We look for the share of Ga replaced by Ge at which GaAs (zinc blende) has a distance to the site's neighbours of 2.5111 Å, within 0.0010 Å. All runs use r2SCAN in GPAW 26.7.0. Calculations can be run at 0, 3.7, 6.25 and 12.5 % and at no other settings.

The first run, at 0 %, gives 2.4592 Å. Result of the first run: too low, at the end of the range of settings. The search therefore continues on the one remaining side, with 6.25 %, which gives 2.5078 Å.

The last step moved toward the target without reaching it. At 12.5 %, further on, the result is 2.5111 Å. This is close enough to the target, and the search ends after three runs.